# Selection of a crystal by minimum direct gap from crystals of space group Cm

The question is which of 11 crystals of space group Cm has a minimum direct gap of 0.45 eV, within 0.10 eV. The minimum direct gap is calculated with SCAN in GPAW 26.7.0, one candidate at a time. The underlying structures are those obtained from an earlier relaxation with r2SCAN. Each candidate's mean atomic mass, which is known in advance, appears in the following table.

```
candidate    mean atomic mass (u)
ScZn2Al3O8                   27.5
Y3Sc2AlN6                    39.0
CaMg2CdTe4                   88.9
Ge8Te5Se3                    91.0
YSc3Al2N6                    30.1
Al5AsP4                      33.4
ZnBeTeS                      58.5
In5AsP4                      77.3
CaMg2CdSe4                   64.6
Al4In2As3P3                  54.6
Ga5AsP4                      54.7
```

For crystals of space group Cm, earlier calculations indicate that the minimum direct gap is mostly smaller where the mean atomic mass is higher. The search made use of this.

The initial candidate, Al4In2As3P3, has a calculated minimum direct gap of 2.02 eV.

Since the value exceeds the target, the next candidate is Ge8Te5Se3, whose mean atomic mass is higher at 91.0 u. Its result is 0.49 eV.

This crystal is therefore the one that was sought, and the search ended there.